The aim is to find which of 12 films that contain cobalt has a density of states near the Fermi level of 0.77 states/eV per atom, to within 0.03 states/eV per atom. The density of states near the Fermi level is calculated with LDA in SIESTA, one candidate at a time. Values of the mean nearest-neighbour distance for all candidates, obtained in earlier calculations, are collected in the table below.

```
candidate        crystal structure                     film  mean nearest-neighbour distance (Å)
Co3Pd2(0001)                     –  10 Å, Pd at the surface                               2.4205
Fe4Co(001)                  I4/mmm                   14.1 Å                               2.3737
Co2PtRe3B3(100)                  –   8 Å, Pt at the surface                               2.1423
CoNiPd2(110)                  Pmmm                    6.4 Å                               2.5125
CoAg(001)                        –   8 Å, Co at the surface                               2.5893
Co2AuRe3B3(100)                  –   8 Å, Au at the surface                               2.1483
FeCoSi4(110)                     –   8 Å, Co at the surface                               2.2749
Co2Cu5(0001)                     –  14 Å, Co at the surface                               2.4611
CoNi2(0001)              CdI2 type                    6.0 Å                               2.3847
MnFe2Co3(010)                    –  12 Å, Mn at the surface                               2.3583
Fe2Co3W(010)                     –   12 Å, W at the surface                               2.3945
CoNiSi2(010)                Pmn2_1                   15.6 Å                               2.2433
```

For films that contain cobalt, previous results indicate that the mean nearest-neighbour distance and the density of states near the Fermi level tend to rise together, a larger mean nearest-neighbour distance mostly accompanying a higher density of states near the Fermi level. The next candidate is chosen with this in mind.

Beginning with Fe4Co(001), the result is 1.14 states/eV per atom.

The result is above the target, which points to a crystal with a smaller mean nearest-neighbour distance. CoNiSi2(010), whose mean nearest-neighbour distance is 2.2433 Å, gives 0.56 states/eV per atom.

A straight line through the last two results puts the target at a mean nearest-neighbour distance of about 2.2905 Å. Of the candidates left, FeCoSi4(110) comes closest (2.2749 Å), and it gives 0.76 states/eV per atom.

Being within the tolerance, this crystal satisfies the search, and no further candidates are examined.